### Pressure as a control parameter for the lattice parameter c of Ag5Br4F (I4/mmm)

The question addressed here is the pressure needed for the lattice parameter c of Ag5Br4F (I4/mmm) to reach 5.3025 Å within 0.0060 Å. It is answered by PBEsol calculations run in VASP. Calculations are available only at 0, 1.5, 3 and 6 GPa.

The initial run is made at 0 GPa and gives 5.4175 Å. So far the value is too high. It is known that pressure usually shortens the lattice parameters. The next run accordingly used 1.5 GPa and obtained 5.3891 Å.

A linear estimate from the last two runs places the target near 6.1 GPa. The closest setting that can be used is 6 GPa, and it yields 5.3048 Å. This satisfies the tolerance around the target 5.3025 Å, and the search concludes after three runs.